Matching a required lattice parameter c of AlGaPN (R3m) through the share of Ga replaced by Mg

This search looked for the share of Ga replaced by Mg that gave AlGaPN (R3m) a lattice parameter c of 17.715 Å, within 0.040 Å. The lattice parameter c was calculated with PBEsol, using the unnamed code. For this question, the available settings were 0, 7.69, 14.29 and 25 %, and each run used one of these values.

At 7.69 %, the first calculation gave 17.636 Å.

The value was below the target. Since one run could not show the direction, a second run was made at 14.29 %, which gave 17.813 Å.

No setting met the tolerance. Neighbouring settings 7.69 % and 14.29 % gave results on either side of 17.715 Å, yet both were too far from it. Of the two, 7.69 % came closest with 17.636 Å. Interpolating linearly between them gave an estimate of about 10.6 %.